# Picking a crystal by its effective electron mass among crystals of three elements

Take 15 crystals of three elements. We're looking for an effective electron mass of 0.27 mₑ, to within 0.02 mₑ. We compute one candidate at a time, with PBE+D3(BJ) in CP2K 2026.2. Here is what earlier calculations give for the band gap of each candidate.

```
candidate	structure	band gap (eV)
In2PI	R3m	0.88
Mg4ZnSe5	I4/m	0.92
Zn5Te2Se3	Imm2	0.80
Rb3Na2Br5	I4/mmm	3.74
Ca4Sb2O	I4/mmm	0.82
Ca4SbI5	I4/mmm	1.93
CsCaH3	cubic perovskite	3.17
GaInS2	R3m	0.91
Sr4H7F	P-43m	1.54
Al4As3P	I-42m	1.44
Al2SbAs	R3m	0.49
BaSrF4	P4/mmm	6.46
AlPO4	P3_221	5.82
AlGa2As3	C222	0.83
Li3PSe4	I-42m	1.72
```

Earlier results for crystals of three elements show a pattern. Those with a larger band gap mostly have a larger effective electron mass. We use that to pick the next candidate.

The first run is Ca4Sb2O, and it gives 0.19 mₑ.

Too low. So next we want a larger band gap. That's Sr4H7F, at 1.54 eV. It gives 0.56 mₑ.

Linear estimate: a band gap of about 0.98 eV. Closest remaining: Mg4ZnSe5, at 0.92 eV. Value: 0.28 mₑ.

This crystal fits. The search ends here.